The task is to find the biaxial strain in the (0001) plane at which Cd2AsCl (P3m1) has a mean nearest-neighbour distance of 2.639 Å, within 0.001 Å, using optB86b-vdW in VASP 6.6.1. Calculations are available only at the following settings: -1, 0, +1 and +2 %.

The first run, at 0 %, gives 2.630 Å. It is known that stretching a crystal usually moves its atoms apart. As the value is too low, the search moves to +1 % and obtains 2.639 Å. This is within the tolerance, which ends the search after two runs.